# Matching a given minimum direct gap among crystals that contain tellurium

Which of 17 crystals that contain tellurium has a minimum direct gap of 4.00 eV, within 0.10 eV? To answer this, the minimum direct gap is computed for each candidate in turn, with HSE06@PBE in GPAW. The crystal structures were relaxed beforehand with PBE, a different method from the one used for these values.

For each candidate, the mean atomic mass is known in advance. The values are:

```json
[
  {"candidate": "K6CdTe4", "structure": "P6_3mc", "mean atomic mass (u)": 77.9},
  {"candidate": "ZnCdTe2", "structure": "I-42d", "mean atomic mass (u)": 108.2},
  {"candidate": "CdHgTeS", "structure": "P2", "mean atomic mass (u)": 118.2},
  {"candidate": "Zn3Cd3Te4Se2", "structure": "P3m1", "mean atomic mass (u)": 100.1},
  {"candidate": "TlSbTe2", "structure": "R-3m", "mean atomic mass (u)": 145.3},
  {"candidate": "Cd6Te3Se2S", "structure": "Cm", "mean atomic mass (u)": 103.9},
  {"candidate": "HfTeH2O6", "structure": "R-3", "mean atomic mass (u)": 40.4},
  {"candidate": "SrZnTeO", "structure": "Cmcm", "mean atomic mass (u)": 74.1},
  {"candidate": "Ag6TeSCl2", "structure": "C2", "mean atomic mass (u)": 87.8},
  {"candidate": "Zn2TeSe", "structure": "R3m", "mean atomic mass (u)": 84.3},
  {"candidate": "Ga2Te5", "structure": "I4/m", "mean atomic mass (u)": 111.1},
  {"candidate": "MgPb2TeO6", "structure": "Fm-3m", "mean atomic mass (u)": 66.2},
  {"candidate": "Zn3TeSeS", "structure": "Cm", "mean atomic mass (u)": 72.5},
  {"candidate": "LiInTeSe", "structure": "I2_12_12_1", "mean atomic mass (u)": 82.1},
  {"candidate": "ZnPb2Te2S", "structure": "P3m1", "mean atomic mass (u)": 127.8},
  {"candidate": "Rb2TeCl6", "structure": "Fm-3m", "mean atomic mass (u)": 56.8},
  {"candidate": "Ba2CaTeO6", "structure": "I4/m", "mean atomic mass (u)": 53.8}
]
```

In selecting candidates, use was made of the observation that crystals that contain tellurium with a higher mean atomic mass mostly have a smaller minimum direct gap, according to earlier results.

The first calculation, for TlSbTe2, yields a minimum direct gap of 0.40 eV.

The result lies below the target, so Zn3TeSeS, whose mean atomic mass is lower at 72.5 u, is calculated next. It yields 1.83 eV.

Since the result is too low, HfTeH2O6 is chosen next for its lower mean atomic mass of 40.4 u. Its calculated value is 4.28 eV.

A straight line through the last two results puts the target at a mean atomic mass of about 44.1 u. Of the remaining candidates, Ba2CaTeO6 comes nearest, with 53.8 u, and gives 4.77 eV.

For Ba2CaTeO6, the value departs from the target against the expected trend. This shows that other factors besides the mean atomic mass play a part. The search continues. Since the result is too high, MgPb2TeO6 is chosen next for its higher mean atomic mass of 66.2 u. Its calculated value is 3.94 eV.

As the result lies within the tolerance, the search ended with this crystal.